## Searching crystals of space group Fm-3m for a given mean nearest-neighbour distance

Which of 12 crystals of space group Fm-3m has a mean nearest-neighbour distance of 2.173 Å, within 0.030 Å? The mean nearest-neighbour distance is calculated with optB86b-vdW in VASP, one candidate at a time.

Candidates with their known mean atomic mass:

```
candidate  mean atomic mass (u)
TiCu7                     61.59
TiSnF6                    35.07
TiSnH6                    21.58
AlRh7                     93.42
TiSnBr6                   80.75
Ba2TlRuO6                 67.61
AlPt7                    174.07
TiPd7                     99.10
Ba2RuSnO6                 59.04
ScPb2PS6                  68.27
AlRu7                     91.81
TiIr7                    174.18
```

Among crystals of space group Fm-3m, a higher mean atomic mass has mostly gone with a larger mean nearest-neighbour distance in earlier results. The choice follows this trend. TiSnF6 comes first. Its mean nearest-neighbour distance is 1.949 Å. The last result is too low. A higher mean atomic mass points to Ba2TlRuO6 (67.61 u), which gives 2.184 Å. That matches 2.173 Å within the tolerance. The search stops after two runs.